# Finding the biaxial strain in the (0001) plane at which Ga4Te2SeS (P3m1) reaches a target in-plane stress

We look for the biaxial strain in the (0001) plane that brings the in-plane stress of Ga4Te2SeS (P3m1) to -1.915 GPa (tolerance 0.300 GPa), using PET-MAD-S 1.6+D3(BJ) in UPET. Runs are possible only at -2.4, -1.2, +1.2 and +2.4 %.

We start at -1.2 % and get -1.340 GPa.

Because more stretching needs more tensile stress, a value that is too high calls for a step toward -2.4 %. That run yields -2.762 GPa.

No setting reaches -1.915 GPa within the tolerance. -2.4 % and -1.2 % are neighbours, and their results bracket the target, but neither lies within the tolerance. The closest is -1.2 %, with -1.340 GPa. A straight line between the two results reaches -1.915 GPa at about -1.7 %.